Searching films with (111) faces for a crystal with the wanted surface energy

The question is which of 12 films with (111) faces has a surface energy of 1.189 J/m², within 0.080 J/m². I calculate the surface energy with PBEsol in VASP 6.6.1, one candidate at a time. The table below lists the mean nearest-neighbour distance of each candidate from earlier calculations.

| candidate | crystal structure | film | mean nearest-neighbour distance (Å) |
|---|---|---|---|
| CaCd3(111) | Cu3Au type | 7.9 Å | 3.1058 |
| ZnAg3(111) | Cu3Au type | 6.9 Å | 2.8148 |
| Nb(111) | bcc | 17.9 Å | 2.7398 |
| TaCo3(111) | Cu3Au type | 10.5 Å | 2.4878 |
| YSn3(111) | Cu3Au type | 13.4 Å | 3.1381 |
| Mg3Pd(111) | Cu3Au type | 12.0 Å | 2.8375 |
| Cu2O(111) | Pn-3m | 7.4 Å | 1.8307 |
| La(111) | fcc | 11.8 Å | 3.5090 |
| HfAl3(111) | Cu3Au type | 21.1 Å | 2.8314 |
| Al3Rh(111) | Cu3Au type | 11.1 Å | 2.6251 |
| HgPt3(111) | Cu3Au type | 11.5 Å | 2.7906 |
| GaNi3(111) | Cu3Au type | 6.1 Å | 2.4534 |

Earlier results for films with (111) faces show that those with a larger mean nearest-neighbour distance mostly have a lower surface energy, and I use that to guide the choice.

First comes TaCo3(111). Its surface energy is 3.076 J/m². The value is too high. Next is La(111), with a larger mean nearest-neighbour distance of 3.5090 Å, and it gives 0.822 J/m². Too low, so I move to a smaller mean nearest-neighbour distance. YSn3(111) has 3.1381 Å and comes out at 0.549 J/m². With YSn3(111), the result gets worse instead of better, so the mean nearest-neighbour distance does not settle everything. Since the result lies below the target, I pick HfAl3(111), whose mean nearest-neighbour distance is smaller at 2.8314 Å. It gives 1.150 J/m². It falls within the tolerance, so this crystal is the one, found after four runs.